### A target mean nearest-neighbour distance among crystals of space group P3m1

The question is which of 9 crystals of space group P3m1 has a mean nearest-neighbour distance of 2.74 Å, within 0.02 Å. I calculated the mean nearest-neighbour distance with optB86b-vdW in VASP 6.6.1, one candidate at a time. The mean atomic mass is already known for every candidate:

```
candidate   mean atomic mass (u)
GaAlN2                     31.18
ZnPbTe2                   131.94
HfTiSe2S2                  74.74
SiSeS                      46.37
AlAgS2                     49.74
GePb2C                    124.76
NbW2CN2                    83.44
SiGe3                      61.49
Ga2In4Sb5P                103.21
```

For crystals of space group P3m1, earlier results suggest that those with a higher mean atomic mass mostly have a larger mean nearest-neighbour distance too. That helps narrow down which candidate to try. I started with NbW2CN2, which gives 2.18 Å. Too low. Moving to a higher mean atomic mass, the next candidate is ZnPbTe2 (131.94 u), which gives 2.77 Å. From the last two results, a linear estimate gives a mean atomic mass of about 129.47 u. Of the remaining crystals, GePb2C is nearest with 124.76 u. Its result is 2.59 Å. After three runs, I have to report that the search came up empty. The results and the search rule both point to a mean atomic mass somewhere between 124.76 u and 131.94 u, and there's no untried candidate in that interval. ZnPbTe2's value of 2.77 Å was the nearest we got.